## Effect of biaxial strain in the (001) plane on the mean nearest-neighbour distance of LaY3N4 (Cmmm), with a target value in view

At which biaxial strain in the (001) plane does the mean nearest-neighbour distance of LaY3N4 (Cmmm) reach 2.4339 Å, within 0.0030 Å? I answer this with PET-OMAD-S calculations in UPET. I can run calculations only at the following settings: -2, -1, 0, +1 and +2 %.

I start at 0 % and obtain 2.4471 Å. My current result is too high, and stretching a crystal usually moves its atoms apart. I therefore chose -2 % and obtained 2.4134 Å. The linear estimate from the last two runs is about -0.8 %. I run the closest setting, -1 %, and get 2.4322 Å. That is within the tolerance, so the search ends here.